## Adjusting the strain along [100] under uniaxial stress to reach a set mean nearest-neighbour distance in HfTiO4 (Pmmm)

To establish the strain along [100] under uniaxial stress that gives HfTiO4 (Pmmm) a mean nearest-neighbour distance of 2.0059 Å (tolerance 0.0009 Å), a series of CHGNet 0.3.0 calculations was performed with the chgnet package. Runs are available at -3.6, -2.4, -1.2 and 0 % and at no other settings.

We began at -2.4 %, which yielded 2.0034 Å. The current result was too low, and given that stretching a crystal usually moves its atoms apart, the appropriate next setting was 0 %. This run returned 2.0113 Å. The last two results, joined by a straight line, point to about -1.6 %. A calculation at the nearest available setting, -1.2 %, gave 2.0077 Å. Although the target of 2.0059 Å is bracketed by the results for -2.4 % and -1.2 %, two neighbouring settings, neither lies within the tolerance, so the search stops without a match. The closest result is 2.0077 Å, obtained with -1.2 %. Interpolating linearly, the target would be reached at roughly -1.7 %.